This entry records a search over strain along [001] under uniaxial stress for Ba2GeO4 (I4/mmm). The target is a minimum direct gap of 3.56 eV, within 0.01 eV, and each run is an rSCAN calculation in GPAW 26.7.0. The geometries come from an earlier relaxation with HSE06. The available runs cover -1, 0, +1 and +2 % and nothing in between.

I start at 0 % and get 3.50 eV.

The value is too low. With a single run I cannot tell the direction, so I make a second run at −1 %, which gives 3.56 eV.

That is close enough, so no further runs were needed.